At what biaxial strain in the (010) plane does the volume per atom of Ni4SiGe3 (Pm) come to 13.28 Å³ (within 0.01 Å³)? To find out, we ran MACE-MPA-0 calculations in MACE 0.3.16. Only a fixed set of settings is available for runs, namely 0, +1, +2 and +3 %.

Our first run is at +3 %, with a result of 13.44 Å³. So far the result is too high. The physics helps here: stretching a crystal usually gives it more volume. Following that, we go to +1 %, which gives 13.34 Å³. A linear estimate from the last two runs gives about -0.2 %. The nearest setting we can use is 0 %, and it gives 13.28 Å³. This is close enough to 13.28 Å³: 0 % gives 13.28 Å³. That makes three runs altogether.